It is asked which of 8 crystals of space group Pn-3m has a density of 3.481 g/cm³, within 0.200 g/cm³. The density is calculated with PET-OMat-S in UPET for one candidate at a time. For all candidates the mean atomic mass is known in advance. The values are given in the following table.

\begin{tabular}{lr}
\hline
candidate & mean atomic mass (u) \\
\hline
Mg3ZnSi2 & 32 \\
Cd3Sb2 & 116 \\
Hg3As2 & 150 \\
Cu3As2 & 68 \\
Zn3As2 & 69 \\
Li2O3 & 12 \\
Mg3Sb2 & 63 \\
Cd3As2 & 97 \\
\hline
\end{tabular}

The choice is guided by a trend seen in earlier results for crystals of space group Pn-3m: among them, a higher mean atomic mass mostly goes with a higher density.

For the first candidate, Mg3ZnSi2, the calculation gives 2.636 g/cm³. To raise the result, a crystal with a higher mean atomic mass is required, and Mg3Sb2, with 63 u, is selected. It gives 3.526 g/cm³. This crystal meets the target of 3.481 g/cm³ within the tolerance and is thus the one that was sought. The search required two runs.